Among 12 crystals that contain rhenium, which reaches a mean nearest-neighbour distance of 2.5188 Å to within 0.0400 Å? Unnamed-code calculations with r2SCAN, one candidate at a time, will tell. Already available for every candidate is its mean atomic mass:

```
candidate                  mean atomic mass (u)
Zr2Ta2ReW (C2/m)                          152.4
NaInRe2O8 (I-4)                            53.2
ReMoO6 (P4/nmm)                            47.3
CdRe3Ge2 (P6/mmm)                         136.0
Mn3Cd2Re3Ge4 (Cmmm)                       103.2
MnAl2Re3 (Amm2)                           111.3
InAgPdRe (F-43m)                          128.8
TiReSi (P-62m)                             87.4
HgReO3 (cubic perovskite)                  87.0
Sr2LiReO6 (Fm-3m)                          46.4
ReW3 (P2/m)                               184.4
MnHg2ReO6 (Fm-3m)                          73.8
```

In earlier results for crystals that contain rhenium, mean atomic masses and mean nearest-neighbour distances mostly rise together: a higher mean atomic mass, a larger mean nearest-neighbour distance. The selection follows this trend.

MnHg2ReO6 comes first and gives 2.0813 Å.

Too low, so next comes a crystal with a higher mean atomic mass: InAgPdRe, at 128.8 u. It gives 2.8062 Å.

A straight line through the last two results gives a target mean atomic mass of about 107.0 u. Mn3Cd2Re3Ge4, at 103.2 u, is the closest one left and yields 2.5822 Å.

From the last two results, a linear estimate puts the target near a mean atomic mass of 96.0 u. The next candidate is therefore TiReSi, with 87.4 u. It gives 2.5037 Å.

Done: TiReSi, with 2.5037 Å.